Calculations with PBEsol in VASP were used to find the biaxial strain in the (001) plane that brings the volume per atom of CuBr (zinc blende) to 21.822 Å³ within 0.010 Å³. Calculations are available only at 0, +1, +2 and +3 %.

At +2 %, the first calculation yields 21.989 Å³. Because stretching a crystal usually gives it more volume and the present value is too high, setting 0 % was taken next. It gave 21.826 Å³. This value lies within the tolerance of the target, and the search stops here.